I look for a mean nearest-neighbour distance of 2.619 Å, within 0.005 Å, among 11 crystals of space group I-42m that contain tellurium. Each candidate is calculated separately with LDA in SIESTA.

The mean atomic mass of each candidate is already known:

```json
[
  {"candidate": "Zn2AlAgTe4", "mean atomic mass (u)": 97},
  {"candidate": "AlCd2AgTe4", "mean atomic mass (u)": 109},
  {"candidate": "CdAg2GeTe4", "mean atomic mass (u)": 114},
  {"candidate": "AlCu2AgTe4", "mean atomic mass (u)": 97},
  {"candidate": "Zn2GaAgTe4", "mean atomic mass (u)": 102},
  {"candidate": "In4GeP2Te", "mean atomic mass (u)": 90},
  {"candidate": "NaNbAg2Te4", "mean atomic mass (u)": 105},
  {"candidate": "In4GeSb2Te", "mean atomic mass (u)": 113},
  {"candidate": "CdCu2SiTe4", "mean atomic mass (u)": 97},
  {"candidate": "AlNi2AgTe4", "mean atomic mass (u)": 95},
  {"candidate": "In4GeBi2Te", "mean atomic mass (u)": 135}
]
```

For crystals of space group I-42m that contain tellurium, I know from earlier results that the mean nearest-neighbour distance is mostly larger when the mean atomic mass is higher. I pick candidates accordingly. In4GeSb2Te comes first. It gives 2.685 Å. That is above the target. Next is Zn2GaAgTe4, with a lower mean atomic mass of 102 u. Result: 2.616 Å. This crystal meets the target. Done after two runs.